Share of Ge replaced by Si needed for Ge2SnN4 (Pm) to reach a target Young's modulus

The objective was a Young's modulus of 203 GPa (tolerance 3 GPa) for Ge2SnN4 (Pm), adjusted through the share of Ge replaced by Si. Runs were done in UPET 0.3.1 with PET-MAD-S 1.6. Runs were restricted to 0, 25, 50, 75 and 100 %.

A first calculation at 50 % returned 176 GPa. This was too low. With only one run, the direction was not yet known, so a second run was made at 75 %. It gave 194 GPa.

The last step went the right way but not far enough, so the next run was at 100 %. It gave 204 GPa. This satisfied the target value, 203 GPa, within the tolerance. The search was stopped after three runs.